**Which pressure gives Cs2InAuCl6 (Pmn2_1) the wanted minimum direct gap**

I search for the pressure at which the minimum direct gap of Cs2InAuCl6 (Pmn2_1) comes to 0.839 eV, accepting a deviation of 0.010 eV. Each run is an LDA calculation in GPAW. All structures were first relaxed with PBE, and I used them as they were. I can only carry out calculations at 0, 2, 4 and 8 GPa and at no other setting.

I start at 0 GPa, which gives 0.804 eV.

Starting from the extreme setting gave a value that is too low, so I move inward to 2 GPa. The result is 0.841 eV. I am now within the tolerance of the target and stop after two runs.